Searching crystals of three elements for a given electronic permittivity

The search covers 10 crystals of three elements and seeks an electronic permittivity of 4.205, within 0.070. Each step is one PBEsol calculation in VASP. Table: minimum direct gap for each candidate, from earlier calculations.

| candidate | structure | minimum direct gap (eV) |
|---|---|---|
| Cs2BrCl | R-3m | 4.50 |
| LiCuI2 | Pmn2_1 | 1.96 |
| K2AgI3 | P-3m1 | 2.42 |
| RbKS | P4/nmm | 2.16 |
| NaScO2 | I4_1/amd | 3.47 |
| RbAlBr4 | P2_1/c | 2.71 |
| Na4Br3Cl | Pm-3m | 4.26 |
| SrZrO3 | Imma | 3.65 |
| Si3CO8 | C2/m | 3.08 |
| TiCoAs | half-Heusler | 2.08 |

Guide: among crystals of three elements, earlier results link a larger minimum direct gap with a lower electronic permittivity in most cases.

Cs2BrCl is calculated first and gives 2.583. Since the value is too low, the next candidate has a smaller minimum direct gap: Na4Br3Cl, with 4.26 eV. Result: 2.845. By a straight line through the last two points, the target lies near a minimum direct gap of 3.01 eV. Si3CO8, with 3.08 eV, comes closest and gives 4.247. The search is over: this is the crystal sought. Total: three runs.